# Locating a crystal with a given longitudinal speed of sound among crystals that contain tellurium

The search is among 12 crystals that contain tellurium. The target is a longitudinal speed of sound of 3.842 km/s, within 0.040 km/s. Calculations are made singly, with PET-MAD-S 1.6 in UPET. Earlier calculations give the following values of mean nearest-neighbour distance for the candidates.

```
candidate            mean nearest-neighbour distance (Å)
In2TeS (Pmn2_1)                                   2.6284
SnPbTeS (P4/mmm)                                  3.0875
Cd3Hg3Te4Se2 (P3m1)                               2.7654
HgZnTe2 (P3m1)                                    2.7008
Cd5TeSe2S2 (I4mm)                                 2.7079
Cd4Te2SeS (P3m1)                                  2.6756
Mg2Hg2TeSe3 (Cm)                                  2.6372
Zn5Te4Se (Cm)                                     2.5738
Ta4InTe4Se4 (F-43m)                               2.6045
Cu4SiGeTe6 (Cm)                                   2.5498
Mg4TeSeS2 (P3m1)                                  2.5124
Pd2Te2SeS (Pm)                                    2.5571
```

For crystals that contain tellurium, earlier results indicate that a larger mean nearest-neighbour distance mostly goes with a lower longitudinal speed of sound. The candidates are chosen with this in mind.

A first calculation is made for Cd4Te2SeS. It gives 3.413 km/s. The value is too low. The next candidate, Pd2Te2SeS, has a smaller mean nearest-neighbour distance (2.5571 Å). For it, 3.388 km/s is obtained. For Pd2Te2SeS, the value moved the wrong way. The mean nearest-neighbour distance is therefore not the only factor. The search goes on. Since the result is too low, the next candidate has a smaller mean nearest-neighbour distance: Mg4TeSeS2, at 2.5124 Å, giving 4.966 km/s. The last two results are joined by a straight line. It meets the target near a mean nearest-neighbour distance of 2.5442 Å. So Cu4SiGeTe6 is taken, at 2.5498 Å, and gives 3.825 km/s. The crystal sought has therefore been found.